# Finding a crystal of a chosen band gap among crystals of space group P4mm

Among 11 crystals of space group P4mm, one with a band gap of 0.652 eV, within 0.070 eV, is to be found. Candidates are calculated one at a time with rSCAN in VASP. Structures were relaxed beforehand with rev-vdW-DF2, not with the method used here.

Listed below is the mean atomic mass of each candidate, known beforehand.

| candidate | mean atomic mass (u) |
|---|---|
| HgSnS2 | 95.9 |
| CdSnO2 | 65.8 |
| MgSn5O6 | 59.5 |
| Cd7SnSe6S2 | 90.2 |
| CdSnS2 | 73.8 |
| MgSnS2 | 51.8 |
| CdPbO2 | 87.9 |
| RuBiO3 | 71.6 |
| PbSnS2 | 97.5 |
| AlBiO3 | 56.8 |
| BiFeO3 | 62.6 |

Among crystals of space group P4mm, a higher mean atomic mass has mostly gone with a smaller band gap in earlier results. The choice is guided by this.

First candidate: MgSnS2. Result: 0.969 eV. The value lies above the target. A higher mean atomic mass is therefore sought, and MgSn5O6, at 59.5 u, gives 0.761 eV. From a straight line through the two latest results, a mean atomic mass of about 63.5 u is expected to meet the target. BiFeO3, with 62.6 u, is nearest among the remaining ones. Result: 1.564 eV. The result for BiFeO3 moved away from the target, against the rule of thumb. So the mean atomic mass is not all that counts. The search continues. Since the last value exceeds the target, a candidate with a higher mean atomic mass is chosen. CdPbO2 (87.9 u) gives 1.714 eV. Contrary to the rule of thumb, the value for CdPbO2 lies further from the target. Evidently more than the mean atomic mass matters. The search proceeds. To bring the result down, PbSnS2 is calculated next, with a higher mean atomic mass of 97.5 u. It gives 0.616 eV. This crystal meets the target. The search was completed in five runs.